Screening of films that contain selenium for electron affinity

This memo describes a search among 14 films that contain selenium for one with an electron affinity of 4.45 eV, within 0.05 eV. Candidates are calculated one by one with LDA in VASP.

For each candidate, the band gap is already known from previous calculations and is listed below.

| candidate | crystal structure | film | band gap (eV) |
|---|---|---|---|
| Ag2Se(100) | Cmcm | 4.5 Å | 1.66 |
| LiSbSe2(010) | Cm | 8.4 Å | 0.16 |
| Hg2TeSe(11-20) | P3m1 | 8.9 Å | 0.72 |
| Pb3TeSeS(11-20) | P3m1 | 4.3 Å | 1.41 |
| CdHgSeS(11-20) | P3m1 | 6.3 Å | 1.46 |
| PdPtSe2S2(001) | P2_1/c | 5.6 Å | 0.82 |
| MgHgSe2(11-20) | P3m1 | 4.3 Å | 2.10 |
| Zn5Se2S3(11-20) | R3m | 3.8 Å | 2.72 |
| Cd2TeSe(11-20) | P3m1 | 11.0 Å | 1.22 |
| Sb4Te5Se(110) | C2/m | 7.1 Å | 0.38 |
| K2Se3(110) | Cmc2_1 | 12.0 Å | 0.88 |
| Zn2TeSe(11-20) | P3m1 | 4.1 Å | 2.69 |
| YAgSe2(11-20) | P3m1 | 8.3 Å | 1.64 |
| Zn4CdSe5(100) | I-4m2 | 6.0 Å | 1.60 |

Among films that contain selenium, a larger band gap has in earlier results mostly gone with a smaller electron affinity. The choice of candidates is guided accordingly. The initial candidate is Zn4CdSe5(100), which gives 4.09 eV. The result lies below the target, so K2Se3(110) is taken next because of its smaller band gap of 0.88 eV. It gives 3.54 eV. Against the expected tendency, K2Se3(110) gives a result further from the target. The band gap evidently does not determine the outcome on its own, and the search proceeds. With the result too low, a candidate with a smaller band gap is selected, namely LiSbSe2(010) at 0.16 eV. It yields 4.84 eV. A linear estimate from the last two results places the target near a band gap of 0.38 eV. The closest remaining candidate is Sb4Te5Se(110), at 0.38 eV. Its result is 4.49 eV. This is the crystal that was sought, and the search ends.